Using PBEsol in the unnamed code, we search 13 crystals that contain niobium for one with a density of 10.410 g/cm³, allowing a deviation of 0.200 g/cm³. Candidates are calculated one at a time. The table below lists the mean atomic mass of each candidate, which is already known.

```
candidate	structure	mean atomic mass (u)
TaNbSi	Fmmm	100.6
LiNbO3	R-3c	29.6
Nb2PbC	P6_3/mmc	101.3
NbMo3	P2/m	95.2
Nb2Mo2CN3	P3m1	54.0
NbMo	Cmmm	94.4
Nb3Mo3C2N4	P-3m1	53.9
TaNbAs2O10	Pm	41.7
TiNbPb2O6	P4/mmm	65.1
NbSn2	Fddd	110.1
Nb3CN2	Amm2	53.1
NbW2Si6	C222	69.9
LaYNb2O8	C2	45.1
```

In earlier results for crystals that contain niobium, the mean atomic mass and the density mostly rise together, so a higher mean atomic mass points to a higher density. This guides the choice.

A first calculation for NbW2Si6 gives 8.518 g/cm³. Too low. The next choice is NbMo3, with a higher mean atomic mass of 95.2 u, and it yields 10.007 g/cm³. Drawing a straight line through the previous two points, the target should be near a mean atomic mass of 102.0 u. The nearest remaining candidate is Nb2PbC, at 101.3 u, which gives 10.414 g/cm³. With a result this close to 10.410 g/cm³, this crystal is the answer, found after three runs.